We seek the strain along [001] under uniaxial stress at which W3Mo2Si10 (C2/m) has a volume per atom of 13.35 Å³ (tolerance 0.01 Å³). The volume per atom is calculated with PBEsol, using VASP. Only -1, -0.5, 0, +0.5 and +1 % may be used as settings for the runs.

We start at -0.5 % and obtain 13.30 Å³.

The current result is too low. Given that stretching a crystal usually gives it more volume, 0 % is the sensible next choice, and it yields 13.34 Å³. That is close enough to the target, so we stop here.